Task: among 12 sheets that contain hafnium, find one with an effective electron mass of 0.42 mₑ (tolerance 0.01 mₑ). Method: PBE+D3(BJ), in VASP 6.6.1, one candidate per run.

Earlier calculations give the following values of band gap for the candidates.

| candidate | form | band gap (eV) |
|---|---|---|
| ZrHfN2Cl2 | single layer | 2.10 |
| Zr2HfSnS8 | single layer | 0.90 |
| Hf2SnSe3S3 | single layer | 0.42 |
| HfSe2 | 4 layers | 0.35 |
| Hf2Sn2Se5S3 | single layer | 0.85 |
| HfSn2S6 | single layer | 1.02 |
| HfS2 | 5 layers | 1.01 |
| ZrHf3Se7S | 2 layers | 0.40 |
| HfPtSe3S | 4 layers | 0.33 |
| ZrHf3S8 | 2 layers | 1.06 |
| Hf3SeS5 | 3 layers | 0.94 |
| Hf2TiS6 | 2 layers | 0.51 |

For sheets that contain hafnium, earlier results indicate that band gap and effective electron mass mostly rise together: a larger band gap usually means a larger effective electron mass. The next candidate is picked on this basis.

The first candidate is HfS2. Its effective electron mass: 0.44 mₑ. Too high. Next candidate, smaller in band gap: Zr2HfSnS8 (0.90 eV), with 0.36 mₑ. The result falls short of the target. Next: Hf3SeS5, whose band gap is larger (0.94 eV). Result: 0.42 mₑ. The result matches the target 0.42 mₑ, so this is the crystal looked for. The search stops after three runs.